At which share of S replaced by Te does the volume per atom of Li2S (antifluorite) equal 21.065 Å³, within 0.400 Å³? The question is answered by PBEsol calculations in Quantum ESPRESSO. The admissible settings for a run are limited to 0, 25, 75 and 100 %.

The first run, at 100 %, gives 22.332 Å³. At the limit of the range the value obtained was higher than required. The search therefore moves inward to 75 %, for which the calculation gives 20.373 Å³. For 75 % the result was 20.373 Å³, the closest obtained to the target of 21.065 Å³. It nevertheless lies outside the tolerance, as does the result for the other neighbouring setting, and no setting between 75 % and 100 % is available. Linear interpolation between them gives about 84 %.